Searching crystals of space group Imma that contain fluorine for a given formation energy

Here 13 crystals of space group Imma that contain fluorine are searched for a formation energy of −2.112 eV/atom, within 0.030 eV/atom. PBE+U runs in VASP 6.6.1 take them one after another. For all candidates, the mean atomic mass is available beforehand:

\begin{tabular}{lr}
\hline
candidate & mean atomic mass (u) \\
\hline
K2MnFeF7 & 29 \\
CsMnNiF6 & 40 \\
KCrNiF6 & 29 \\
CsZnCoF6 & 41 \\
CsFeRhF6 & 45 \\
Na2InNiF7 & 32 \\
Li2EuGaF7 & 34 \\
Li2VZnF7 & 24 \\
CsCdFeF6 & 46 \\
VZnAg2F7 & 42 \\
Li2FeCoF7 & 24 \\
InNiAg2F7 & 47 \\
Mn3TlF7 & 46 \\
\hline
\end{tabular}

Among crystals of space group Imma that contain fluorine, those with a higher mean atomic mass mostly have a higher formation energy, according to earlier results. The choice follows that.

1. First up: Na2InNiF7. Result: −2.796 eV/atom.
2. Too low. A crystal with a higher mean atomic mass comes next: InNiAg2F7, at 47 u. It gives −2.125 eV/atom.

InNiAg2F7 meets the target with −2.125 eV/atom, after two runs.